**Worked example: tuning the density of Al2InN3 (Cmc2_1) through the biaxial strain in the (001) plane**

Problem: at which biaxial strain in the (001) plane does the density of Al2InN3 (Cmc2_1) reach 5.055 g/cm³, within 0.010 g/cm³? We answer this with r2SCAN calculations in VASP. Calculations are available only at the following settings: -2, -1, 0, +1 and +2 %.

Starting at 0 %, the calculation yields 4.919 g/cm³.

Physics tells us that stretching a crystal usually lowers its density. With the current value too low, the search moves to −2 %, which gives 5.061 g/cm³.

We have reached the target of 5.055 g/cm³ within the tolerance, so we stop.